Our aim was to find a candidate among 15 crystals of space group Cm with a formation energy within 0.09 eV/atom of −2.91 eV/atom. The calculations were done one crystal at a time in VASP 6.6.1 with PBEsol.

We already have the mean atomic mass for all candidates. It is given in the following table.

```
candidate	mean atomic mass (u)
Ga5As2P3	59.1
Al2Ga3InAs5P	65.3
Y3Al5N8	32.1
Ti3VO8	26.9
Ti4Al3Mo	46.0
Cd2Hg2SeS3	100.1
Al4GaB3Sb8	74.0
CuAu2Sn3	135.6
CdCoSe2	82.3
CdCu2SnSe3S	78.4
VW2Si3Ge3	80.1
GaIn4BN6	52.0
La4B2NO4	59.6
Mg3Zn2CuO6	30.3
Cs2NaLiH4O4	30.3
```

Among crystals of space group Cm, earlier results show that a higher formation energy is mostly found where the mean atomic mass is higher. This guided our choice.

For Y3Al5N8, our first candidate, we get a formation energy of −1.38 eV/atom.

This is higher than we want, so we went to Ti3VO8, whose mean atomic mass of 26.9 u is lower. We get −2.96 eV/atom.

Ti3VO8 gives −2.96 eV/atom, which meets the target. Altogether this took two runs.